The question addressed here is which biaxial strain in the (001) plane gives Ge3SnTe2Se2 (Pm) a density of 5.95 g/cm³, to within 0.02 g/cm³. Runs are carried out with rev-vdW-DF2 in VASP 6.6.1. Runs may be carried out at -3, -2, -1 and 0 %, and at no other settings.

Starting at -3 % yields 6.14 g/cm³. The value so far is too high. Since stretching a crystal usually lowers its density, the next setting lies on the side this indicates, and -2 % gives 6.06 g/cm³.

Fitting a straight line to the last two results puts the target at roughly -0.6 %. The closest setting that can be used is -1 %, and it gives 5.95 g/cm³. The target is reached to within tolerance, and the search ends.